Candidates: 14 crystals that contain arsenic. Wanted: an effective hole mass of 3.740 mₑ, tolerance 0.020 mₑ. The effective hole mass is computed candidate by candidate with PBE in CP2K. Structures come from an earlier relaxation with PBEsol. Earlier calculations give the minimum direct gap for every candidate. These values are listed here.

| candidate | structure | minimum direct gap (eV) |
|---|---|---|
| Li5AsO | F-43m | 0.419 |
| Al3InAs2P2 | R3m | 1.779 |
| Ga5AsP4 | R3m | 1.329 |
| Al4InAs3P2 | R3m | 1.208 |
| AlB5As2P4 | Cm | 1.517 |
| Al2AsP | R3m | 2.242 |
| Ga3AlAs4 | Cm | 0.676 |
| Lu2AsPO8 | I-4m2 | 4.244 |
| Ba3AlAs3 | Cmce | 0.647 |
| Al5Ga2As7 | C2 | 1.532 |
| AlIn5As2P4 | Cm | 0.664 |
| Ga5As4P | R3m | 0.630 |
| Al5As3P2 | Cm | 1.910 |
| Al2In3As5 | Imm2 | 0.465 |

Guide for this search: among crystals that contain arsenic, those with a larger minimum direct gap mostly have a larger effective hole mass. This comes from earlier results.

Ga5As4P is calculated first. It gives 0.100 mₑ. That is too low. Next comes a crystal with a larger minimum direct gap: Lu2AsPO8, at 4.244 eV. It gives 3.730 mₑ. The target was 3.740 mₑ. This crystal meets it. No further candidates are needed.